# A worked search through crystals of three elements for a given maximum zone-centre phonon frequency without LO shift

The question is which of 12 crystals of three elements has a maximum zone-centre phonon frequency without LO shift of 494 cm⁻¹, within 30 cm⁻¹. It is answered by calculating the maximum zone-centre phonon frequency without LO shift of the candidates one by one, with MACE-MPA-0 in MACE 0.3.16. Earlier calculations have provided the mean nearest-neighbour distance of all candidates. They are collected in the following table.

\begin{tabular}{lrr}
\hline
candidate & structure & mean nearest-neighbour distance (Å) \\
\hline
Sc3AlO & Pm-3m & 2.3801 \\
MgZn3S4 & P3m1 & 2.3689 \\
Sr2SCl2 & Ibam & 2.8935 \\
TiSiO4 & Cmmm & 1.8300 \\
VWN2 & P-6m2 & 2.1141 \\
Lu2MgO4 & I4/mmm & 1.9945 \\
MnCoP & P-62m & 2.2531 \\
CoRu2Mo & P-6m2 & 2.6004 \\
Hf5CO4 & R-3m & 2.2511 \\
LaGdSi4 & I-4m2 & 2.6124 \\
WPbO5 & Pm & 1.9517 \\
LiSbSe2 & P3m1 & 2.6737 \\
\hline
\end{tabular}

The choice of candidates can be guided by earlier results for crystals of three elements. In those, the maximum zone-centre phonon frequency without LO shift was mostly lower when the mean nearest-neighbour distance was larger.

To begin with, the maximum zone-centre phonon frequency without LO shift of Sr2SCl2 is calculated. It is 274 cm⁻¹. The value is too low. The next candidate is therefore CoRu2Mo, whose mean nearest-neighbour distance of 2.6004 Å is smaller, and 200 cm⁻¹ is found for it. The result for CoRu2Mo has moved away from the target, against the rule of thumb. So mean nearest-neighbour distance is not all that counts, and the search is continued. A smaller mean nearest-neighbour distance should bring the value up, so Hf5CO4 is chosen, with 2.2511 Å. Its result is 501 cm⁻¹. The target, 494 cm⁻¹, is met within the tolerance, so the search ends with this crystal after three runs.